Screening of crystals of space group R3m for a chosen value of the longitudinal speed of sound

Among 10 crystals of space group R3m, I look for a longitudinal speed of sound of 5.691 km/s within 0.100 km/s. Each candidate is calculated in turn with MACE-MPA-0 in MACE 0.3.16.

I start from the mean nearest-neighbour distance values of the candidates, known from earlier calculations and collected in the following table.

| candidate | mean nearest-neighbour distance (Å) |
|---|---|
| Al4In3As3P4 | 2.4695 |
| Si6GeSnC6 | 1.9521 |
| EuTlSeS | 2.9926 |
| MgAlGa3CdS8 | 2.4548 |
| MgSnN2 | 2.0694 |
| CuGeSbSe | 2.4743 |
| LaLuBiP | 2.9583 |
| MgGa4CdO8 | 1.9747 |
| TiTaNb2Co8 | 2.5052 |
| LaTlSeS | 3.0259 |

Since earlier results for crystals of space group R3m mostly pair a larger mean nearest-neighbour distance with a lower longitudinal speed of sound, I use the mean nearest-neighbour distance to pick which candidate to try. I begin with LaLuBiP and find a longitudinal speed of sound of 3.751 km/s. The result falls short of the target. I therefore choose TiTaNb2Co8, whose mean nearest-neighbour distance is smaller at 2.5052 Å, and obtain 5.736 km/s. This crystal matches the target of 5.691 km/s within the tolerance, so it is the one I was looking for. The search took two runs.